Calculations with EAM, performed in LAMMPS 22 Jul 2025, were used to establish at which pressure the lattice parameter c of Ti2AlCu (Cmmm) came to 2.823 Å within a tolerance of 0.002 Å. Only the settings 0, 2, 4 and 6 GPa were accessible to the calculations.

A first calculation was carried out at 0 GPa and gave 2.859 Å.

The current value was too high, and because pressure usually shortens the lattice parameters, the search turned to the side this implied. At 2 GPa the result was 2.845 Å.

A straight line through the last two results reached the target at about 5.1 GPa. The nearest available setting was 6 GPa, which gave 2.824 Å.

The value was within the tolerance, so the search concluded after three runs.

Every run mentioned above appears in the following table, arranged in the order of execution.

```
pressure (GPa)  c (Å)
0               2.859
2               2.845
6               2.824
```